Screening crystals of space group P2/m for a target Young's modulus

The task is to find, among 12 crystals of space group P2/m, a crystal whose Young's modulus is 82 GPa, with a tolerance of 10 GPa. Each candidate is calculated in turn using PET-OMAD-S in UPET.

Each candidate's mean nearest-neighbour distance, known from earlier work of this kind, is given in the table that follows.

```
candidate     mean nearest-neighbour distance (Å)
Li2YSbTe4                                    3.00
Y2ScAlN4                                     2.24
NbW3Si8                                      2.61
Zn3Ga3Pt4                                    2.51
TiNbMo2                                      2.71
Li2YSbTe2Se2                                 2.85
Au3PtSn4                                     2.76
YScAl2N4                                     2.14
TaW3O8                                       1.97
YScN2                                        2.31
Sc2AlGaN4                                    2.12
ZrTa5C6                                      2.22
```

Within crystals of space group P2/m, earlier calculations suggest that a larger mean nearest-neighbour distance usually comes with a lower Young's modulus. That tendency guides which candidate is tried next.

We start with Li2YSbTe4. Its Young's modulus is 57 GPa. As the result lies below the target, the next choice is Li2YSbTe2Se2, with a smaller mean nearest-neighbour distance of 2.85 Å. It gives 56 GPa. The result for Li2YSbTe2Se2 moved away from the target, against the rule of thumb, so mean nearest-neighbour distance is not all that counts. The search goes on. As the result lies below the target, the next choice is Au3PtSn4, with a smaller mean nearest-neighbour distance of 2.76 Å. It gives 78 GPa. The result fits the target, so this is the crystal in question. In all, three runs were made.